# Tuning the maximum atomic spin moment of Cr4AlCuS8 (F-43m) by pressure

Using GPAW with TASK, runs at several values of the pressure are made until the maximum atomic spin moment of Cr4AlCuS8 (F-43m) is within 0.01 μB of 2.97 μB. Before these calculations, all structures had been relaxed with PBE. Runs are available only at the following settings: 0, 3, 6, 9 and 12 GPa.

The first calculation is done at 0 GPa and comes out at 3.07 μB. Since the first value, taken at one end of the available settings, was too high, the remaining candidates all lie on a single side. Next comes 6 GPa, and it gives 3.02 μB.

A linear estimate from the last two runs points to about 12.0 GPa. The run is made at 12 GPa, the nearest available setting, and yields 2.97 μB. The result lies within the tolerance, and the search is finished.